### The density of Si3Ge3N8 (R3) as a function of biaxial strain in the (10-10) plane

The target is a density of 4.805 g/cm³ for Si3Ge3N8 (R3), within 0.007 g/cm³. We calculate with PBEsol in Quantum ESPRESSO 7.5 to locate the biaxial strain in the (10-10) plane that gives it. Runs are available at -2.4, -1.6, -0.8 and 0 % and at no other setting.

The first run, at −2.4 %, gives 4.855 g/cm³. With the value too high, the study turns to the side that the physics favours, because stretching a crystal usually lowers its density. It runs −0.8 % and obtains 4.755 g/cm³.

The last two runs define a straight line that hits the target at about −1.60 %. We calculate at the nearest available setting, −1.6 %, which gives 4.804 g/cm³. That meets the target of 4.805 g/cm³ within the tolerance, and the search stops after three runs.

The next table gives each run from the description above in its original order.

| strain (%) | density (g/cm³) |
|---|---|
| −2.4 | 4.855 |
| −0.8 | 4.755 |
| −1.6 | 4.804 |